The thickness of a hydrogen-capped film with (0001) faces required for a set electron affinity in Si (P6_3/mmc)

For Si (P6_3/mmc), the electron affinity depends on the thickness of a hydrogen-capped film with (0001) faces. Using PBEsol in GPAW 26.7.0, we search for the thickness of a hydrogen-capped film with (0001) faces that gives 3.59 eV, within 0.01 eV. Structural relaxation was carried out separately, with PBE, prior to these calculations. Consider only 6.4, 9.5, 12.7 and 15.9 Å, since runs at any other setting are not possible here.

A first calculation at 6.4 Å gives 3.40 eV. The first value is too low, and it was obtained at an end of the range. Only one direction is left. Setting 12.7 Å gives 3.65 eV. The results at 6.4 Å and 12.7 Å bracket the target. A run at 9.5 Å follows and gives 3.58 eV. The value is accepted. In total, three runs were made.